Finding the pressure that gives MgZrTiO5 (Cmc2_1) a chosen lattice parameter c

Our aim is a lattice parameter c of 10.132 Å for MgZrTiO5 (Cmc2_1), within 0.010 Å, by choosing the pressure. We find the right setting through r2SCAN calculations done with the unnamed plane-wave code. Keep in mind that runs are possible at 0, 2, 4 and 8 GPa and at no other settings.

We start with 0 GPa and obtain 10.190 Å. The result is too high. Physics helps with the next choice here: pressure usually shortens the lattice parameters. Following this, we move to 2 GPa, which gives 10.136 Å. This value is close enough to the target, so the search is finished.